For CdZnS2 (P3m1), the in-plane stress should reach -1.69 GPa, give or take 0.30 GPa. The setting varied is the biaxial strain in the (0001) plane, and each run uses Stillinger-Weber in LAMMPS 22 Jul 2025. Runs are available only at the following settings: -2, -1, +1 and +2 %.

The search starts at +2 %, which gives 2.95 GPa.

Going to -1 % is the natural next step, because the value is too high and more stretching needs more tensile stress. The run at -1 % gives -1.57 GPa.

That is within the tolerance of the target, so the search ends after two runs in total.